The question is which of 11 crystals that contain germanium reaches an effective electron mass of 0.291 mₑ, with a tolerance of 0.009 mₑ. AM05 calculations in VASP test one candidate at a time. The crystal structures were relaxed beforehand with PBE.

Earlier calculations give the minimum direct gap of each candidate, as listed below.

| candidate | structure | minimum direct gap (eV) |
|---|---|---|
| Si2GeO6 | C222 | 4.395 |
| Si2GeN4 | R3m | 2.516 |
| Ge2Sn3O10 | Cmmm | 0.654 |
| ZrGe3Sn2O9 | P-3m1 | 2.176 |
| Ge2N2O | Cmc2_1 | 2.672 |
| SiGe2SnO8 | Immm | 1.647 |
| Si6GeC7 | R3m | 3.000 |
| ZrGeO4 | P-4m2 | 1.015 |
| Si2GeSnO8 | P2/m | 2.146 |
| Si3GeO8 | Immm | 3.407 |
| GeSnO2 | Imma | 1.959 |

Earlier results for crystals that contain germanium show that those with a larger minimum direct gap mostly have a larger effective electron mass, and this guides the choice.

Calculated first, ZrGe3Sn2O9 gives an effective electron mass of 0.474 mₑ. The result is too high. Next is Ge2Sn3O10, whose minimum direct gap is smaller at 0.654 eV, and it gives 0.172 mₑ. A linear estimate puts the target near a minimum direct gap of 1.254 eV, so ZrGeO4, the nearest remaining at 1.015 eV, comes next. The result is 0.260 mₑ. Since the value is too low, SiGe2SnO8 follows, with its larger minimum direct gap of 1.647 eV. The result is 0.240 mₑ. Against expectation, the value for SiGe2SnO8 moves off target. Other factors besides minimum direct gap play a part, and the search goes on. Since the value is too low, Si2GeSnO8 follows, with its larger minimum direct gap of 2.146 eV. The result is 0.285 mₑ. Its result matches the target of 0.291 mₑ within the tolerance, and the search stops after five runs.